### Screening crystals of space group Imma by longitudinal speed of sound

Which of 9 crystals of space group Imma has a longitudinal speed of sound of 4.599 km/s, within 0.100 km/s? The longitudinal speed of sound was calculated with PBE in VASP, one candidate at a time.

The table lists the mean nearest-neighbour distance of the candidates, as obtained in earlier calculations.

```
candidate,mean nearest-neighbour distance (Å)
TiSnO3,2.093
BaSrCl2F2,2.768
NbMo,2.765
TaW,2.773
MgZnSnO4,2.031
MgZnSiO4,1.800
MgGa2O4,1.935
MgZnGeO4,1.892
Cd2SnO4,2.146
```

Among crystals of space group Imma, a larger mean nearest-neighbour distance has mostly gone with a lower longitudinal speed of sound in earlier results, and the search uses this.

The first candidate is MgZnSnO4, whose longitudinal speed of sound comes out at 6.353 km/s. Above the target, so the search turns to a larger mean nearest-neighbour distance. For NbMo, with a mean nearest-neighbour distance of 2.765 Å, the result is 5.898 km/s. The result lies above the target. We therefore moved to a larger mean nearest-neighbour distance and tried TaW (2.773 Å), which gives 4.540 km/s. With 4.540 km/s, TaW lies within tolerance, so the search ends after three runs.